Screening crystals of space group P-3m1 for a chosen value of maximum zone-centre phonon frequency without LO shift

I looked for a crystal among 11 crystals of space group P-3m1 whose maximum zone-centre phonon frequency without LO shift is 369.75 cm⁻¹, allowing 10.00 cm⁻¹ either way, using r2SCAN+D3(BJ) in the unnamed code on one candidate at a time. The mean nearest-neighbour distance of each candidate is known from earlier calculations:

```
candidate  mean nearest-neighbour distance (Å)
Sc2InN3                                  2.252
ZrTiS4                                   2.494
Ca2Al2Se5                                2.523
ZrSnS4                                   2.566
ScGaAu2S4                                2.335
YCl                                      2.764
YI                                       3.108
YBr                                      2.907
Al2Cd2Se5                                2.489
Y2O3                                     2.264
ZrHf2S6                                  2.548
```

I rely on a trend seen in earlier results for crystals of space group P-3m1: those with a larger mean nearest-neighbour distance mostly have a lower maximum zone-centre phonon frequency without LO shift. Starting with YBr, I obtain a maximum zone-centre phonon frequency without LO shift of 226.71 cm⁻¹. To bring the value up I go to a smaller mean nearest-neighbour distance: ZrSnS4 at 2.566 Å gives 359.91 cm⁻¹. The result is close enough to 369.75 cm⁻¹, which makes this the crystal I was after.